For Sb8Se9 (R-3m), the biaxial strain in the (0001) plane is sought at which a mean nearest-neighbour distance of 2.8370 Å is obtained, with a tolerance of 0.0010 Å. All runs were carried out with r2SCAN+D3(BJ) in VASP 6.6.1. Runs can be carried out at -1, 0, +1 and +2 % and at no other settings.

The first calculation, at +1 %, gives 2.8453 Å. The last value was found to be too high. This points to the side of −1 %, because stretching a crystal usually moves its atoms apart, and a value of 2.8271 Å was obtained with that setting.

Assuming a linear dependence between the last two points, the target would be reached at about +0.1 %. At 0 %, the nearest setting available, 2.8365 Å is obtained. This is within the tolerance of the target, 2.8370 Å, and the search was ended after three runs.